Finding the biaxial strain in the (110) plane that gives ZnAg2SnS4 (I-42m) a chosen mean nearest-neighbour distance

Task: find the biaxial strain in the (110) plane that gives ZnAg2SnS4 (I-42m) a mean nearest-neighbour distance of 2.3835 Å, within 0.0010 Å. The answer comes from PBEsol calculations done in VASP. Runs can only be done at -1.5, -0.75, 0, +0.75 and +1.5 %.

Starting at -1.5 %, the calculation gives 2.3766 Å. So far the result is too low. It is known that stretching a crystal usually moves its atoms apart. This points to 0 % as the next setting, which gives 2.3916 Å. By a linear estimate from the last two runs, the target lies at about -0.81 %. The next run uses the nearest setting, -0.75 %, and gives 2.3838 Å. The target is met at -0.75 %, where the value is 2.3838 Å. The search needed three runs.